Here the biaxial strain in the (0001) plane serves as the setting to be tuned. The goal is an in-plane stress of -1.371 GPa for AlGaSbAs (P3m1), within 0.300 GPa, as calculated with optB88-vdW in CP2K. Only the settings -2, -1, +1 and +2 % are accessible in the calculations.

At +1 %, the result is 1.257 GPa. It is known that more stretching needs more tensile stress. With the current value too high, this fixes the side on which the next setting lies. The run at -1 % gave -1.313 GPa. This result lies within the tolerance, so the search ends here.